This section searches for the biaxial strain in the (001) plane at which Mn2Fe3 (Fmmm) has a net spin moment per atom of 1.52 μB, within 0.01 μB. The runs use PBEsol in Quantum ESPRESSO 7.5. No values are stored for settings other than -3.6, -2.4, -1.2 and 0 %.

The first run, at 0 %, gives 1.58 μB. With the first run at an extreme setting and a result above the target, there is no room to go further out. The search continues with -1.2 % and obtains 1.55 μB. Drawing a straight line through the last two results puts the target near -2.4 %. The closest setting on offer, -2.4 %, gives 1.52 μB. With the target of 1.52 μB met within the tolerance, the search ends.